Calculations with r2SCAN, performed in VASP, are used to find the biaxial strain in the (010) plane at which Cd6TeSe5 (Cm) has a density of 5.418 g/cm³, allowing a deviation of 0.006 g/cm³. Calculations are available only at the settings 0, +0.75, +1.5 and +2.25 %.

A first calculation at 0 % gives a value of 5.535 g/cm³. At this stage the value was too high. It is known that stretching a crystal usually lowers its density. The search therefore turned to +0.75 %, and the result was 5.497 g/cm³.

The last two results, joined by a straight line, point to about +2.31 %. Since the nearest available setting is +2.25 %, the next run is made there. It gives 5.418 g/cm³. This meets the target of 5.418 g/cm³ within the tolerance, and the search concludes after three runs.